At which biaxial strain in the (001) plane does the density of SrTiO3 (I4/mcm) reach 5.14 g/cm³, within 0.01 g/cm³? This is determined by calculations with AM05+U in VASP. Only the settings -3, -2, -1 and 0 % are available for calculation.

Run 1, at 0 %: 5.06 g/cm³. Because stretching a crystal usually lowers its density, and the value obtained so far is too low, the search was moved to -2 %. This run gave 5.20 g/cm³.

The linear estimate is about -1.1 %. Nearest setting: -1 %. Result: 5.13 g/cm³. The result lies within the tolerance of the target, so the search was ended after three runs.

All runs are collected below in the order performed.

| strain (%) | density (g/cm³) |
|---|---|
| 0 | 5.06 |
| -2 | 5.20 |
| -1 | 5.13 |